Using MACE-MPA-0 in MACE 0.3.16, we searched among 12 crystals of three elements for one whose bulk modulus is 84 GPa, allowing a deviation of 7 GPa, and calculated the candidates one by one. As a starting point, the mean nearest-neighbour distance of each candidate, obtained in earlier calculations, is given in the table below.

```
candidate  structure  mean nearest-neighbour distance (Å)
ScSbO4          Cmmm                                 2.02
ZrTiSi2         Cmmm                                 2.62
AlAg6As         Pmm2                                 2.88
HfNb3O8         Immm                                 2.05
TiVGe          P-62m                                 2.57
Al2CuB6         C2/m                                 1.91
Zr2Ta5C7        C2/m                                 2.24
Al6Sb5As       P-62m                                 2.75
ZrVS4             Pc                                 2.45
ZrNbN           P3m1                                 2.22
Ir3WO8          Cmmm                                 2.00
Zr4HfO10        R-3m                                 2.22
```

Within crystals of three elements, earlier results show the mean nearest-neighbour distance and the bulk modulus moving in opposite directions for the most part, with a larger mean nearest-neighbour distance mostly meaning a lower bulk modulus, and this informed the order of the search.

The first candidate was ZrNbN, whose bulk modulus came out as 175 GPa.

Since the value lay above the target, the next candidate was TiVGe, which has a larger mean nearest-neighbour distance of 2.57 Å, and its calculation returned 156 GPa.

With the value above the target, we moved to AlAg6As, whose mean nearest-neighbour distance of 2.88 Å is larger, and found 82 GPa.

That matches the target of 84 GPa, and the search was complete.